Here the goal is a mean nearest-neighbour distance of 2.912 Å for Te (P3_221), within 0.020 Å, and the setting to vary is share of Te replaced by Se. All runs use PBE+D3(BJ) in VASP 6.6.1. As for the grid, it covers 0, 33.3, 66.7, 83.3 and 100 % and nothing in between, since no other settings could be run.

The first run, at 83.3 %, gives 2.491 Å.

That is too low, and one run doesn't show which way to go, so the second run is at 33.3 %. It gives 2.718 Å.

Continuing in the same direction to 0 % gives 2.916 Å.

Close enough: the result is within tolerance, and three runs were needed in total.